The task is to pick out, from 12 crystals that contain nitrogen, one that has an effective hole mass of 0.59 mₑ within 0.03 mₑ. We calculate the effective hole mass for a single candidate at a time with rSCAN, run in Quantum ESPRESSO 7.5. The geometry of each crystal was taken from a previous relaxation, which used r2SCAN as its method.

For each candidate we also know the band gap from previous calculations. These values are collected in the following table.

| candidate | structure | band gap (eV) |
|---|---|---|
| Si3N4 | P6_3/m | 5.006 |
| YAl3N4 | Pm-3m | 2.079 |
| B2PN | P3m1 | 0.738 |
| ZrCdN2 | P3m1 | 1.541 |
| ScBN2 | P3m1 | 1.665 |
| B2PN | P-4m2 | 0.699 |
| Al5BN6 | P3m1 | 4.474 |
| MgZrN2 | P3m1 | 2.629 |
| AlBN2 | P3m1 | 4.236 |
| ScAl3N4 | Pm-3m | 2.593 |
| YScAl2N4 | Cm | 1.449 |
| Li3N | P6_3/mmc | 1.757 |

Earlier results for crystals that contain nitrogen show that those with a larger band gap mostly have a larger effective hole mass as well, and we can use this to guide our choice.

1. We begin with YAl3N4, whose effective hole mass comes out as 0.42 mₑ.
2. Since the result is too low, the next candidate should have a larger band gap. MgZrN2, at 2.629 eV, gives 0.57 mₑ.

This crystal therefore meets the target of 0.59 mₑ within the tolerance, and the search stops after two runs.